I looked for a crystal among 14 crystals that contain tantalum with a formation energy of -3.295 eV/atom, give or take 0.100 eV/atom. Each candidate was calculated in turn with PBE in CP2K.

For each candidate, the mean nearest-neighbour distance from earlier calculations is as follows.

| candidate | mean nearest-neighbour distance (Å) |
|---|---|
| ZrTaGe2 (Pmmm) | 2.7169 |
| TaWN2 (Imm2) | 2.1960 |
| Ti2TaPd3Ge3 (Amm2) | 2.5794 |
| HfTa2C3 (P-3m1) | 2.2443 |
| HfTa2W4N7 (C2/m) | 2.1418 |
| TaAgW3 (Cm) | 2.7258 |
| TiTaSiGe (Pm) | 2.5485 |
| TaNbC2 (Pmma) | 2.2385 |
| TaNb2Sb (Ama2) | 2.7265 |
| ScTaO4 (P2/c) | 1.9551 |
| Ti3Ta2Al11 (P4mm) | 2.7710 |
| Ta3NbWMo3 (Cmm2) | 2.7732 |
| YScTaNbO8 (P2) | 1.9684 |
| HfTaWC3 (C2/c) | 2.2064 |

In earlier results for crystals that contain tantalum, the formation energy is mostly higher when the mean nearest-neighbour distance is larger. This trend guides the choice. The search starts at TaNb2Sb, whose formation energy is -0.169 eV/atom. Since the result is above the target, I picked ScTaO4, with a smaller mean nearest-neighbour distance of 1.9551 Å. Its result is -3.252 eV/atom. That matches the target of -3.295 eV/atom within the tolerance, so this crystal is the one, found after two runs.